The maximum zone-centre phonon frequency without LO shift of 10 crystals that contain chlorine is calculated one candidate at a time, with PET-OMAD-S in UPET 0.3.1, until one reaches 261.5 cm⁻¹ within 20.0 cm⁻¹.

Values of the volume per atom, taken from earlier calculations, are listed for all candidates.

```
candidate             volume per atom (Å³)
Li5BrCl4 (I4/mmm)                   17.029
Cs2ScTlCl6 (P4/mmm)                 32.219
Ba2CuClO2 (R-3m)                    24.489
Ag4BN2Cl (P4/mmm)                   15.407
LiInCl4 (R-3m)                      22.290
K3Sb2Cl9 (P321)                     32.158
Cs2Sr2Br3Cl3 (P-4m2)                38.202
Rb6BrCl5 (Cmmm)                     30.112
PbClF (half-Heusler)                22.860
Cs2Ba2BrCl5 (Cmmm)                  42.769
```

The choice is guided by earlier results for crystals that contain chlorine: a larger volume per atom usually comes with a lower maximum zone-centre phonon frequency without LO shift.

The first candidate is Ba2CuClO2, with a maximum zone-centre phonon frequency without LO shift of 641.4 cm⁻¹. The value lies above the target, so Cs2ScTlCl6 is chosen for its larger volume per atom, 32.219 Å³. It yields 371.0 cm⁻¹. Following a linear estimate, the target should lie at a volume per atom of about 35.349 Å³. No remaining crystal is closer to this than Cs2Sr2Br3Cl3, at 38.202 Å³. Its result is 251.4 cm⁻¹. This meets the target within the tolerance, so the search ends here with this crystal.